The aim was to find the isotropic strain for which the minimum direct gap of CaF2 (fluorite) equals 8.37 eV within 0.06 eV. All runs used PBE in the unnamed code. Calculations are available only at the following settings: -5.95, -5.15, -2.1 and 0 %.

The first run, at 0 %, gives 7.39 eV. A value below the target at the limiting setting restricted the search to the settings on the opposite side. Accordingly, -5.15 % was chosen for the second run, and it gave 8.40 eV. This agrees with the target of 8.37 eV within the tolerance, and the search ends after two runs.